To determine at which biaxial strain in the (001) plane the strain normal to the plane of Ga2PN (P4/mmm) comes to -0.6 % (within 0.2 %), we performed a series of r2SCAN calculations with VASP 6.6.1. Runs can be carried out only at -2.4, -1.2, +1.2 and +2.4 %, with no intermediate settings.

Starting at -1.2 %, we obtain 0.8 %. So far the value is too high. It is known that a crystal that is stretched in a plane usually gets thinner across it, and the search therefore continues with +1.2 %, for which we obtain -0.7 %.

Since this is within the tolerance, the search is complete after two runs. An exact value of -0.6 % would correspond, by interpolation, to about +1.04 %.